The task is to identify which of 9 films with (100) faces has an electron affinity within 0.060 eV of 3.707 eV, calculating the electron affinity with PBEsol in SIESTA 5.4.2 for one candidate at a time. The structures had been relaxed with HSE06 before these calculations.

Earlier calculations give the band gap of each candidate, listed below.

\begin{tabular}{lrrr}
\hline
candidate & crystal structure & film & band gap (eV) \\
\hline
GaAg2BS4(100) & I-4 & 5.5 Å & 1.66 \\
Zn3Hg2Se5(100) & Imm2 & 6.2 Å & 1.59 \\
Sr2MgSb2(100) & Cmc2\_1 & 9.5 Å & 0.73 \\
MgSn2Pb2Se5(100) & Imm2 & 8.3 Å & 1.06 \\
Ag2SiSe3(100) & Cmc2\_1 & 12.0 Å & 1.24 \\
CdAg2SiTe4(100) & I-42m & 6.3 Å & 1.64 \\
BaY2NiO5(100) & Immm & 3.7 Å & 1.12 \\
InAg2BS4(100) & I-4 & 13.9 Å & 1.35 \\
LaZnPO(100) & P4/nmm & 10.0 Å & 1.05 \\
\hline
\end{tabular}

For films with (100) faces, earlier results indicate that the electron affinity is mostly larger where the band gap is larger. The choice of candidates follows this trend. The first candidate is Sr2MgSb2(100), with an electron affinity of 2.607 eV. Below target, so the search moves to InAg2BS4(100), with a larger band gap (1.35 eV), and obtains 3.691 eV. The search therefore ends: this is the crystal sought.